Searching crystals that contain hafnium for a target width of the top valence band

Among 8 crystals that contain hafnium, I wanted one with a width of the top valence band of 2.42 eV, to within 0.05 eV. The width of the top valence band was calculated with PBEsol in the unnamed code for one candidate at a time. For each candidate, the shortest interatomic distance from earlier calculations is as follows.

```json
[
  {"candidate": "HfO2 (CdI2 type)", "shortest distance (Å)": 2.09},
  {"candidate": "SrHfO3 (I4/mcm)", "shortest distance (Å)": 2.07},
  {"candidate": "HfO2 (fluorite)", "shortest distance (Å)": 2.18},
  {"candidate": "HfO2 (P4_2/nmc)", "shortest distance (Å)": 2.06},
  {"candidate": "HfTiO4 (P2_12_12)", "shortest distance (Å)": 1.89},
  {"candidate": "HfS2 (CdI2 type)", "shortest distance (Å)": 2.52},
  {"candidate": "HfO2 (Pca2_1)", "shortest distance (Å)": 2.03},
  {"candidate": "HfO2 (P2_1/c)", "shortest distance (Å)": 2.04}
]
```

Earlier results for crystals that contain hafnium show that those with a larger shortest interatomic distance mostly have a larger width of the top valence band. I used this to guide the choice.

For HfO2 (fluorite), the first one I calculated, the width of the top valence band is 1.88 eV. Too low. I moved to HfS2, whose shortest interatomic distance is larger at 2.52 Å, and got 2.39 eV. That is close enough to 2.42 eV, so the search ends with this crystal.